## Finding the biaxial strain in the (001) plane at which LuAlGa2O6 (Cm) reaches a target minimum direct gap

For LuAlGa2O6 (Cm), the biaxial strain in the (001) plane is varied until the minimum direct gap comes to 2.55 eV, within 0.05 eV. The calculations use PBE in Quantum ESPRESSO 7.5. The available settings are -3, -1.5, 0, +1.5 and +3 %, and runs at any other setting are not possible.

At 0 %, the result is 2.80 eV. Since one run cannot show the direction, and the value is above the target, the next run is at +1.5 %. It yields 2.54 eV. That meets the target of 2.55 eV. Search complete. Between the runs, an interpolation puts exactly 2.55 eV at about +1.44 %.